This section follows a search for the pressure that gives AlGa2P3 (I-4m2) a mean nearest-neighbour distance of 2.35 Å, within 0.01 Å, the mean nearest-neighbour distance being calculated with GFN1-xTB in tblite. The search is confined to the settings 0, 2, 4 and 8 GPa, since these are the only ones at which a run can be made.

We begin at 0 GPa, where the calculation gives 2.42 Å. It is known that pressure usually brings the atoms closer together. With the current value too high, this fixes the side on which the search must continue, and the run with 4 GPa returned 2.38 Å. Drawing a straight line through the last two points, one expects the target near 7.0 GPa. The run at 8 GPa, the nearest setting to this, yields 2.35 Å. This meets the target 2.35 Å within the tolerance, which concludes the search after three runs.